### InPd2Sb (Pmma): biaxial strain in the (010) plane required for a target density of states near the Fermi level

We seek the biaxial strain in the (010) plane at which the density of states near the Fermi level of InPd2Sb (Pmma) reaches 0.470 states/eV per atom within 0.005 states/eV per atom, using calculations with PBE in GPAW. Computations were restricted to -2, -1, 0, +1 and +2 %.

Starting at 0 %, the result is 0.459 states/eV per atom. The value is too low. Since a single run gives no direction, a second run follows at -2 %, giving 0.408 states/eV per atom.

The result moved away from the target, so the next run is at +1 % in the opposite direction. It gives 0.482 states/eV per atom. Between the neighbouring settings 0 % and +1 % the result passes the target of 0.470 states/eV per atom, yet neither run is within tolerance. The nearest result is 0.459 states/eV per atom, from 0 %. Interpolating linearly gives about +0.5 % for the target.

For reference, the complete sequence of runs is tabulated below.

\begin{tabular}{lr}
\hline
strain (\%) & DOS within 0.2 eV of the Fermi level (states/eV per atom) \\
\hline
0 & 0.459 \\
-2 & 0.408 \\
1 & 0.482 \\
\hline
\end{tabular}